Goal: a minimum direct gap of 0.822 eV for In4Te2SeS (P3m1), within 0.010 eV, by adjusting the biaxial strain in the (0001) plane. Calculations: HSE06, PySCF. Before these calculations, the structures had been relaxed with PBE+D3(BJ). I have -1.5, -1, -0.5 and 0 % to choose from when setting up runs, and nothing in between.

Starting at 0 %, I get 0.550 eV. The next run uses -0.5 % and gives 0.640 eV. I chose it because the first run, made at the extreme setting, gave a result that was too low, so only settings on one side were left.

From a linear estimate over the last two runs, the target should be near -1.51 %. The nearest setting I can use is -1.5 %: 0.822 eV. This meets the target of 0.822 eV within the tolerance, and I stopped after three runs.

All runs mentioned so far, in the order I made them:

| strain (%) | minimum direct gap (eV) |
|---|---|
| 0 | 0.550 |
| -0.5 | 0.640 |
| -1.5 | 0.822 |